# Tuning the density of CoNi2RuSi8 (P2/m) by varying the pressure

To find the pressure at which CoNi2RuSi8 (P2/m) has a density of 5.171 g/cm³ (within 0.010 g/cm³), I ran PBE calculations in VASP. The set of possible settings is fixed: 0, 2.5, 5 and 7.5 GPa.

The first run, at 5 GPa, gives 5.245 g/cm³.

So far the value is too high. The next setting follows from the fact that pressure raises the density, which points to 2.5 GPa. Its result is 5.167 g/cm³. That result is within the tolerance of the target, which ends the search.